## The lattice parameter c of ZrTi2VSi4 (Pmmm) as a function of pressure

We determine the pressure at which the lattice parameter c of ZrTi2VSi4 (Pmmm) reaches 7.4958 Å, within 0.0060 Å, using PET-OMAD-S calculations in UPET. Calculations are available only at 0, 3, 6 and 12 GPa.

A first run at 0 GPa returns 7.5455 Å. It is known that pressure usually shortens the lattice parameters. As the result was too high, the search moved to 3 GPa and obtained 7.5135 Å. A straight line through the last two runs reaches the target at about 4.7 GPa. The nearest available setting, 6 GPa, gives 7.4859 Å. The search ends unsuccessfully: 3 GPa and 6 GPa are neighbours whose results enclose 7.4958 Å, yet both miss the tolerance. Interpolating linearly gives about 4.9 GPa. Of the two, 6 GPa is closer, at 7.4859 Å.